**Target volume per atom of Li2O (antifluorite): scan over share of Li replaced by Na**

The task was to find the share of Li replaced by Na at which the volume per atom of Li2O (antifluorite) reached 14.25 Å³, within 0.10 Å³. This was answered with calculations using PBE in VASP. The available settings were 0, 25, 50, 87.5 and 100 %, and no runs were made at other values.

The first run, at 0 %, gave 8.25 Å³. The first result, obtained at the end of the available range, was too low. Only one direction was left to search, and 25 % was tried next. It gave 10.19 Å³. A linear estimate from the last two runs put the target at about 77 %, so we ran at 87.5 %, the closest setting available. It gave 13.86 Å³. A straight line through the last two runs reached the target at about 94 %. The nearest available setting was 100 %, which gave 14.59 Å³. We found no available setting that gave 14.25 Å³ within the tolerance. The target fell between the results of the adjacent settings 87.5 % and 100 %, with 100 % the closer at 14.59 Å³. A linear estimate put the crossing near 94 %.